One candidate at a time, MACE-MPA-0 calculations in MACE 0.3.16 give the surface energy of 11 films with (11-20) faces, until one reaches 0.365 J/m² within 0.070 J/m². Earlier calculations give the mean nearest-neighbour distance of each candidate, listed below.

```
candidate        crystal structure   film  mean nearest-neighbour distance (Å)
Al2CuAg(11-20)                 R3m  7.2 Å                                 2.59
MnZn4Se5(11-20)                R3m  8.2 Å                                 2.44
WN(11-20)                  WC type  7.2 Å                                 2.09
ZnCu(11-20)                   R-3m  6.6 Å                                 2.55
NiMoP2(11-20)             P6_3/mmc  8.3 Å                                 2.28
Ti2CN(11-20)                  R-3m  6.1 Å                                 2.02
AlInO3(11-20)                  R3m  4.9 Å                                 1.88
TaC(11-20)                 WC type  6.1 Å                                 2.14
AlIn2P2N(11-20)               P3m1  7.7 Å                                 2.24
TiWN2(11-20)                 P-6m2  5.7 Å                                 2.02
CaZn2Sb2(11-20)              P-3m1  4.5 Å                                 2.77
```

Among films with (11-20) faces, a larger mean nearest-neighbour distance has mostly gone with a lower surface energy in earlier results. The search uses this as a guide.

The surface energy of NiMoP2(11-20), the first candidate, comes out as 1.666 J/m². Since the value exceeds the target, Al2CuAg(11-20) follows, with a larger mean nearest-neighbour distance (2.59 Å) and a result of 0.948 J/m². This is too high, so a crystal with a larger mean nearest-neighbour distance is next: CaZn2Sb2(11-20), at 2.77 Å. It gives 0.426 J/m². This crystal satisfies the target within tolerance and is the one sought.